**The biaxial strain in the (0001) plane that gives Sc4InN5 (R-3m) a chosen strain normal to the plane**

The question here is at which biaxial strain in the (0001) plane the strain normal to the plane of Sc4InN5 (R-3m) reaches -0.78 %, within 0.08 %. It is answered with PBEsol calculations in VASP. Calculations for this entry are available only at -1.5, -0.75, +0.75 and +1.5 %.

Starting at -1.5 %, the calculation gives 0.75 %. So far the result is too high. It is known that a crystal that is stretched in a plane usually gets thinner across it, so +0.75 % is the natural next step, and it gives -0.37 %.

A straight line through the last two runs reaches the target at about +1.57 %. The nearest available setting is +1.5 %, which gives -0.75 %. This result lies within the tolerance, and the search ends.